The band gap across crystals that contain antimony: a search for one value

Using SCAN in VASP, we calculate the band gap of 9 crystals that contain antimony one at a time until one reaches 3.2 eV, within 0.1 eV. The calculations start from crystal structures that HSE06 has already relaxed. The mean atomic mass is known for all candidates. The table collects it.

```
candidate            mean atomic mass (u)
Ga4SbAs3 (P6_3mc)                    78.2
Al5Ga3Sb4As4 (Cm)                    70.7
Al5In3Sb4As4 (Cm)                    79.1
Ga4SbAs3 (Pm)                        78.2
K3SbO4 (P-43n)                       37.9
Al3Ga3Sb2As3P (Cm)                   65.8
Ga4SbAs3 (Cmc2_1)                    78.2
Al5Ga2InSb4As4 (P1)                  73.5
ZnAgSbO4 (I-4)                       51.3
```

Earlier results for crystals that contain antimony show that those with a higher mean atomic mass mostly have a smaller band gap. We use this to guide the choice. We start with Al5In3Sb4As4, whose band gap comes out at 0.4 eV. Since the value lies below the target, we move to a lower mean atomic mass and take ZnAgSbO4, at 51.3 u. It yields 0.7 eV. We need a higher value, so we choose K3SbO4, with a lower mean atomic mass of 37.9 u. Its result is 3.2 eV. That value matches the target, 3.2 eV, and the search ends after three runs.